For Ce2YScO6 (P3m1), we look for the pressure that gives a volume per atom of 13.30 Å³, accepting a deviation of 0.03 Å³. The runs are done with VASP 6.6.1 at the PBEsol level. Each run must use one of the settings 0, 2, 4, 6 and 8 GPa. Other settings are not available.

At 0 GPa, the first calculation gives 13.51 Å³. Known from physics: pressure lowers the volume per atom. With the current value too high, the search moves to 4 GPa and obtains 13.13 Å³.

The last two runs, joined by a straight line, point to roughly 2.2 GPa. At 2 GPa, the nearest setting available, the result is 13.31 Å³. With this, the target of 13.30 Å³ is met within the tolerance, and the search stops.